# Which of the crystals that contain tin meets a target formation energy?

From a pool of 10 crystals that contain tin, one candidate at a time is calculated with PET-MAD-S 1.6 in UPET, with the goal of finding a formation energy of -0.31 eV/atom to within 0.03 eV/atom.

The candidates are listed below together with their mean nearest-neighbour distance, as obtained in earlier calculations.

```
candidate            mean nearest-neighbour distance (Å)
HfSnH4 (R-3m)                                     2.0532
SnPb4Te2SeS2 (Imm2)                               3.0250
Si2Ge3Sn5 (Cm)                                    2.5699
Ga2SnPbAs2P2 (Cm)                                 2.5448
MgSnAsP (R3m)                                     2.5516
Pt4GeSn (P-6m2)                                   2.6482
Si4Ge5Sn2C (Cm)                                   2.3105
Si3Sn4C (P3m1)                                    2.4355
Si7Sn (Cmm2)                                      2.3875
CaSn3Se4 (Pm-3m)                                  3.0064
```

The choice of candidates is guided by the observation, from earlier results for crystals that contain tin, that a larger mean nearest-neighbour distance tends to coincide with a lower formation energy.

Si2Ge3Sn5 is calculated first and gives 0.08 eV/atom. With the value too high, a larger mean nearest-neighbour distance is sought, and CaSn3Se4 (3.0064 Å) is selected. It returns -0.88 eV/atom. A straight line through the last two results places the target at a mean nearest-neighbour distance of about 2.7472 Å. Of the remaining candidates, Pt4GeSn (2.6482 Å) comes closest and gives -0.29 eV/atom. The result agrees with -0.31 eV/atom within the tolerance, so this crystal is the one sought.